For ZnCd4Se2S3 (R3m), which biaxial strain in the (0001) plane brings the density to 4.97 g/cm³, within 0.01 g/cm³? We calculate it with PBEsol, using VASP. Only 0, +0.8, +1.6 and +2.4 % are possible settings for a run here.

Run one, at 0 %: 5.11 g/cm³. We are too high at the moment. We know that stretching a crystal usually lowers its density. That points to +0.8 %, which gives 5.07 g/cm³. A linear estimate through the last two runs points to about +2.80 %. We run the nearest setting, +2.4 %, and obtain 4.97 g/cm³. That is inside the tolerance. No further runs are needed.